We're looking through 8 crystals of space group P-6 for a net spin moment per atom of 0.15 μB, with a tolerance of 0.03 μB. The net spin moment per atom of each candidate is calculated with PBEsol in VASP as we go. These calculations start from structures relaxed earlier with another method, namely PBE.

We can write down the density of states near the Fermi level for each candidate, since earlier calculations already give it:

| candidate | DOS within 0.2 eV of the Fermi level (states/eV per atom) |
|---|---|
| Mn3Pt3SbP2 | 0.50 |
| Mn3Ni3BiP2 | 0.75 |
| Ti3Co3SiGe2 | 0.82 |
| Ba2CuS3 | 0.69 |
| Ba2CuSe3 | 0.80 |
| Mn3Ni3SbP2 | 0.73 |
| Mn3Ni3GeP2 | 0.60 |
| Mn3Ni3AsP2 | 0.68 |

Because earlier results for crystals of space group P-6 show a higher density of states near the Fermi level mostly paired with a smaller net spin moment per atom, the density of states near the Fermi level guides which candidate to try.

Our first calculation is for Mn3Pt3SbP2, which comes to 1.22 μB. The value is too high. A crystal with a higher density of states near the Fermi level is taken next, Mn3Ni3BiP2 (0.75 states/eV per atom), and gives 0.95 μB. That is too high, so a crystal with a higher density of states near the Fermi level comes next: Ti3Co3SiGe2, with a density of states near the Fermi level of 0.82 states/eV per atom. It gives 0.01 μB. A straight line through the last two results puts the target at a density of states near the Fermi level of about 0.81 states/eV per atom. Of the candidates left, Ba2CuSe3 is nearest, at 0.80 states/eV per atom, and gives 0.13 μB. Here we have it: this crystal is the one we wanted.